Among 10 crystals that contain hafnium, we look for a formation energy of -2.9644 eV/atom, within 0.0700 eV/atom. Calculations with PBEsol in GPAW 26.7.0 test the candidates one after another. Earlier calculations give the mean nearest-neighbour distance of each candidate. The table lists them.

```
candidate	structure	mean nearest-neighbour distance (Å)
HfNb2	cubic Laves	2.888
HfMoN2	P-3m1	2.206
Zr3Hf4Sn	Pmm2	3.079
ZrHfTiN3	P3m1	2.194
CsLaHf2Se6	P-6m2	2.816
HfTaAlC	P-3m1	2.371
Hf3Nb3SnSb	R3	2.762
HfTiB2	Pmc2_1	2.117
Hf2VC3	Immm	2.201
HfNbO4	I4_1/a	2.003
```

For crystals that contain hafnium, earlier results help. When the mean nearest-neighbour distance is larger, the formation energy is mostly higher as well. The choice follows this trend. First up: Hf2VC3, with a formation energy of -0.7081 eV/atom. That is too high. So a crystal with a smaller mean nearest-neighbour distance comes next: HfNbO4, whose mean nearest-neighbour distance is 2.003 Å. It gives -2.9585 eV/atom. It meets the tolerance. This crystal is the answer, found after two runs.